## Which biaxial strain in the (010) plane gives Ta2NbVO8 (Cmmm) the mean nearest-neighbour distance we want

This search looks for the biaxial strain in the (010) plane that gives Ta2NbVO8 (Cmmm) a mean nearest-neighbour distance of 1.9829 Å, within 0.0020 Å. All runs use PBEsol in VASP. Only a fixed set of settings is available for runs, namely -3, -2, -1 and 0 %.

The first run, at 0 %, gives 2.0057 Å. The value so far is too high. Since stretching a crystal usually moves its atoms apart, the next setting to try is -1 %, and it gives 1.9954 Å.

From a straight line through the last two points, the target should be at roughly -2.2 %. At -2 %, the nearest setting, we get 1.9828 Å. This is close enough to the target of 1.9829 Å, which ends the search after three runs.